This search looks for the strain along [11-20] under uniaxial stress that gives SiGe (wurtzite) a band gap of 0.44 eV, within 0.02 eV. All runs use vdW-DF-C09 in SIESTA 5.4.2. Calculations can be done for -4.5, -3, -1.5 and 0 % and for no other settings.

First setting -1.5 %. The value comes out as 0.35 eV. This is too low. One run does not show which way to go, so a second run is made at -3 %. It gives 0.18 eV. The change was in the wrong direction. A run at 0 %, on the other side, gives 0.44 eV. This lies within the tolerance. The search ends.